The question is which of 11 crystals of space group P-3m1 has a volume per atom of 12.772 Å³, within 0.300 Å³. The volume per atom is calculated with MACE-MPA-0 in MACE, one candidate at a time. The following table gives each candidate with its mean atomic mass, known beforehand.

```
candidate,mean atomic mass (u)
NaAuO2,62.99
Na3I2Br,67.11
Zn3Se2S,64.36
ScGa3Cu4O8,39.77
LaAlO3,42.78
Zr2HfN3,67.16
YScTi2O6,32.56
AlAu2BiO4,86.74
Gd2O3,72.50
Pd2Pt,135.97
ScAl2BiO6,40.39
```

Earlier results cover crystals of space group P-3m1. Within this group, the volume per atom is mostly larger when the mean atomic mass is higher. This trend guides the next choice. The first candidate is Zn3Se2S. Its volume per atom comes out as 18.355 Å³. The value lies above the target. So the next candidate should have a lower mean atomic mass. ScAl2BiO6 is chosen, at 40.39 u. Its result is 11.777 Å³. The last two results define a straight line. It reaches the target near a mean atomic mass of 44.02 u. LaAlO3 is the nearest candidate left, at 42.78 u. It gives 12.717 Å³. This crystal is the one sought. The search ends after three runs.